## Finding the strain along [11-20] under uniaxial stress that gives YB2 (P6/mmm) a chosen phonon-limited resistivity at 300 K

We want the strain along [11-20] under uniaxial stress that brings the phonon-limited resistivity at 300 K of YB2 (P6/mmm) to 13.65 μΩ cm, to within 0.05 μΩ cm. Calculations with PBEsol in the unnamed plane-wave code are used to find it. In this workflow the setting can take the values -1, 0, +1 and +2 % and nothing in between.

At 0 %, the first calculation gives 12.94 μΩ cm. This is below the target, and one run does not show which way to go, so a second run is made at −1 %. It gives 12.74 μΩ cm.

The direction was wrong, so we go to the other side, to +1 %, and obtain 13.25 μΩ cm. The linear estimate from the last two runs is about +2.6 %, so the next run is at +2 %, the nearest available setting. It gives 13.68 μΩ cm. With that, the target is reached within the tolerance and the workflow stops.

The following table gives each run from the steps above, in the order in which they were made.

```
strain (%)  resistivity from phonons at 300 K (μΩ cm)
0                                               12.94
−1                                              12.74
1                                               13.25
2                                               13.68
```